## Which of the crystals of space group P6_3/mmc has the wanted maximum zone-centre phonon frequency without LO shift

Using VASP 6.6.1 with r2SCAN, the maximum zone-centre phonon frequency without LO shift is calculated for one of 13 crystals of space group P6_3/mmc after another, until one comes within 20.00 cm⁻¹ of 383.73 cm⁻¹.

For each candidate, the volume per atom is known from earlier calculations:

\begin{tabular}{lr}
\hline
candidate & volume per atom (Å³) \\
\hline
CaAgAs & 22.405 \\
GaAgO2 & 12.011 \\
SrInSn & 31.621 \\
Ti3Ga & 16.175 \\
Ir2Si & 13.658 \\
K3Sb & 43.009 \\
Rb3Sb & 49.451 \\
TiSn & 26.954 \\
SrAl2Bi2 & 32.179 \\
Rh & 13.788 \\
ZrBeSi & 14.532 \\
CaAuAs & 22.428 \\
Au & 17.591 \\
\hline
\end{tabular}

As a guide, earlier results show that crystals of space group P6_3/mmc with a larger volume per atom mostly have a lower maximum zone-centre phonon frequency without LO shift.

1. The first crystal calculated is ZrBeSi. Its maximum zone-centre phonon frequency without LO shift is 676.26 cm⁻¹.
2. That is too high, so the next candidate has a larger volume per atom: SrAl2Bi2, with 32.179 Å³. It gives 390.16 cm⁻¹.

This crystal is within the tolerance, and the search is complete.